# Searching crystals of space group Cccm that contain sulfur for a chosen lattice parameter a

Among 8 crystals of space group Cccm that contain sulfur, we look for a lattice parameter a of 5.97 Å, within 0.02 Å. Calculations with PET-OMat-S in UPET handle one candidate at a time.

For every candidate, the mean atomic mass is already known:

| candidate | mean atomic mass (u) |
|---|---|
| MgGa2S4 | 42 |
| ZnGa2S4 | 48 |
| CaGa2S4 | 44 |
| SrGa2S4 | 51 |
| SrIn2S4 | 64 |
| Ga2CdS4 | 54 |
| CuS | 48 |
| BeS2 | 24 |

Earlier results for crystals of space group Cccm that contain sulfur show a pattern. Those with a higher mean atomic mass mostly have a larger lattice parameter a. That helps steer the search. Starting with CaGa2S4, we get 6.05 Å. That is too high, so the next candidate should have a lower mean atomic mass. The choice is MgGa2S4, whose mean atomic mass is 42 u. It gives 6.04 Å. The result is too high. The next pick is BeS2, with a lower mean atomic mass of 24 u. It returns 5.48 Å. Here the search comes to an end. The results and the guiding rule suggest that the mean atomic mass of the wanted crystal lies between 24 u and 42 u. Every untried candidate lies outside that range. The best result, 6.04 Å, belonged to MgGa2S4. That closes the search after three runs.